This search looks among 16 crystals of three elements for one whose effective hole mass equals 1.5 mₑ, within 0.1 mₑ. Candidates are calculated one after the other with PBEsol in VASP.

For each candidate, the minimum direct gap is already known from previous calculations and is listed below.

```
candidate,structure,minimum direct gap (eV)
Cd5Se4S,R3m,0.498
LiNbO2,P6_3/mmc,1.664
Ga2BP3,Imm2,1.035
Zn6TeS5,P31m,1.708
Li2AuCl3,P-3m1,1.855
MgZn2Te3,Imm2,1.508
ScBN2,P-4m2,0.513
LaScO3,P2/m,3.057
LuScO3,P-3m1,4.044
RbTlBr4,P2_1/c,1.113
MgCdTe2,R3m,1.276
MgGeSb2,Pna2_1,0.371
Li8TiO6,R-3,3.558
HfSnO4,I4_1md,2.234
Li2Ta4O11,R-3c,3.596
ZrSi3C4,R3m,1.058
```

In earlier results for crystals of three elements, the effective hole mass mostly rises with the minimum direct gap, so that a larger minimum direct gap goes with a larger effective hole mass. The candidates are chosen accordingly.

The search begins with ScBN2, which gives 1.3 mₑ.

To bring the value up, the next candidate should have a larger minimum direct gap. The choice is ZrSi3C4, at 1.058 eV, which gives 0.7 mₑ.

The calculation for ZrSi3C4 did not follow the rule of thumb and moved away from the target. This means the minimum direct gap does not account for everything, and further candidates are tried. Since the value is too low, a candidate with a larger minimum direct gap is chosen next. This is LaScO3, whose minimum direct gap is 3.057 eV, and its result is 1.6 mₑ.

This value matches 1.5 mₑ within the tolerance, so this crystal is the one that was looked for.